Biaxial strain in the (001) plane as a means of setting the strain normal to the plane of WMo3 (P2/m)

The following runs, performed with EAM in LAMMPS, seek the biaxial strain in the (001) plane that brings the strain normal to the plane of WMo3 (P2/m) to -1.35 %, with a tolerance of 0.30 %. Calculations are available only at the following settings: -3, -1.5, +1.5 and +3 %.

At +3 %, the initial calculation yields -2.41 %.

So far the result is too low. It is known that a crystal that is stretched in a plane usually gets thinner across it. The search therefore moves to -1.5 %, which yields 1.38 %.

The straight line defined by the last two runs meets the target at approximately +1.7 %. The next run is therefore made at +1.5 %, the nearest available setting, giving -1.26 %.

The deviation from the target is within the tolerance, and the search stops here.